## Crystals that contain strontium: screening for a given formation energy

Goal: find which of 13 crystals that contain strontium comes to a formation energy of -2.053 eV/atom, within 0.100 eV/atom. I ran r2SCAN in the unnamed code, one candidate after another.

I collected the volume per atom of the candidates from earlier calculations in this table:

```
candidate	structure	volume per atom (Å³)
Sr3GaO	Pm-3m	26.87
Cs3Sr2PbCl9	P-3m1	36.58
SrF2	fluorite	16.18
Ba2SrCaNb2O9	P-3m1	15.29
SrMnF6	Fm-3m	18.65
Sr2MgS3	P-3m1	24.02
SrMoTeO6	P312	14.79
SrCd2O3	Cmmm	16.14
Sr2HfSnO6	P4/mmm	13.68
SrLaFe2O5	P4/mmm	13.03
K2SrCdSb2	Pmc2_1	33.88
Sr2ScNbO6	P4/mmm	13.31
Sr2MgReSe6	Fm-3m	25.55
```

Among crystals that contain strontium, a larger volume per atom has mostly gone with a higher formation energy in earlier results, so I let that guide which candidate to try. The first candidate is SrLaFe2O5, and its formation energy comes out as -2.487 eV/atom. To bring the value up I chose SrF2, with a larger volume per atom (16.18 Å³). It gives -4.242 eV/atom. SrF2 did not follow the rule of thumb and moved away from the target, so volume per atom alone does not decide it. The search goes on. To bring the value up I chose K2SrCdSb2, with a larger volume per atom (33.88 Å³). It gives -0.787 eV/atom. Linear estimate: volume per atom of about 27.39 Å³. Nearest candidate left: Sr3GaO (26.87 Å³), result -1.369 eV/atom. A straight line through the last two results puts the target at a volume per atom of about 18.63 Å³. The nearest candidate left is SrMnF6 (18.65 Å³), and it gives -3.294 eV/atom. Drawing a straight line through the last two results points to a volume per atom near 23.95 Å³. I ran Sr2MgS3, with 24.02 Å³, and got -2.153 eV/atom. That matches the target of -2.053 eV/atom within the tolerance, so this crystal is the one, found after six runs.